Which of 15 crystals that contain sulfur has a band gap of 1.203 eV, within 0.100 eV? We calculate the band gap of one candidate at a time with GLLB-SC in GPAW. Before these calculations, PBEsol relaxes the crystal structures. For each candidate, the table lists the mean atomic mass, which is known beforehand.

| candidate | structure | mean atomic mass (u) |
|---|---|---|
| Sr2TeS | P4/mmm | 84 |
| Pb3TeSeS | P3m1 | 143 |
| GeSnSe2S2 | C2 | 69 |
| ZnCd3S4 | Cm | 66 |
| Ag3SbS3 | R3c | 77 |
| Si2CSO | Cc | 23 |
| CaZn3S4 | P3m1 | 46 |
| Mg2Cd4SeS5 | P3m1 | 61 |
| Mg2Zn3CdS6 | P31m | 46 |
| Zn4CdS5 | P3m1 | 53 |
| Mg3CdSe3S | R3m | 57 |
| HgPbSeS | P3m1 | 130 |
| Pb2SeS | P4/nmm | 131 |
| MgBeHg2S4 | P3m1 | 70 |
| Zn6Cd2TeSeS6 | Pm | 64 |

Earlier results for crystals that contain sulfur show that those with a higher mean atomic mass mostly have a smaller band gap. This trend guides the choice of candidates.

1. For ZnCd3S4, the first candidate, the calculation returns 2.610 eV.
2. Too high. We turn to Sr2TeS, whose mean atomic mass is higher at 84 u, and obtain 3.697 eV.
3. The value for Sr2TeS moves the wrong way. Other factors besides the mean atomic mass are at work, so we keep searching. To bring the value down, we try Pb3TeSeS, with a mean atomic mass of 143 u, which is higher. It returns 0.995 eV.
4. A linear estimate from the last two results points to a mean atomic mass near 138 u. The closest candidate left is Pb2SeS, at 131 u, which yields 0.799 eV.
5. Pb2SeS goes the wrong way, which shows that the mean atomic mass alone does not decide the outcome. We carry on. Since the value lies below the target, we choose HgPbSeS for its lower mean atomic mass, 130 u. Its result is 1.140 eV.

This crystal fits the target, and the search finishes after five runs.